# A crystal with a target net spin moment per atom from a set of sheets that contain vanadium

Among 11 sheets that contain vanadium, we search for one with a net spin moment per atom of 0.68 μB, within 0.02 μB. Candidates are calculated one at a time with PBEsol in GPAW.

Each candidate's density of states near the Fermi level, as obtained in earlier calculations, is given in the table.

```
candidate  DOS within 0.2 eV of the Fermi level (states/eV per atom)
Hf3VS8                                                         0.345
TiVSe2S2                                                       0.567
ZrVS4                                                          0.532
V3Se4                                                          0.978
TiVO4                                                          0.566
VO2                                                            0.538
V2GeO2                                                         0.866
VPtSe2S2                                                       0.383
VSnSe2S2                                                       0.382
HfVTe2Se2                                                      0.507
VW2Se2S4                                                       0.474
```

Earlier results for sheets that contain vanadium show that those with a higher density of states near the Fermi level mostly have a larger net spin moment per atom, which guides the choice. First, TiVO4 is calculated: 0.17 μB. Too low, so we move to a higher density of states near the Fermi level: V3Se4, with 0.978 states/eV per atom, gives 0.92 μB. A straight line through the last two results puts the target at a density of states near the Fermi level of about 0.846 states/eV per atom. Of those left, V2GeO2 comes nearest (0.866 states/eV per atom) and gives 0.41 μB. No untried candidate has a density of states near the Fermi level between 0.866 states/eV per atom and 0.978 states/eV per atom, the interval that the results and the search rule give for a target of 0.68 μB. The search therefore stops here. The nearest value was 0.92 μB, for V3Se4.